Calculations with PBE in GPAW 26.7.0 are used to find the share of Cl replaced by Br at which the band gap of MnCdCl4 (single layer) comes to 1.74 eV, within 0.02 eV. The calculations start from structures that had been relaxed beforehand with PBEsol. For this question the available settings are 0, 25, 50, 75 and 100 %. No other values can be computed.

Starting at 50 %, the calculation gives 1.86 eV.

The value is above the target, and a single run does not show which way to go. A second run at 25 % gives 1.91 eV.

The change went the wrong way. A run at 75 %, on the other side, follows and gives 1.73 eV.

The result lies within the tolerance, and the search stops here.

Between the runs, the value would equal 1.74 eV at roughly 73.1 %.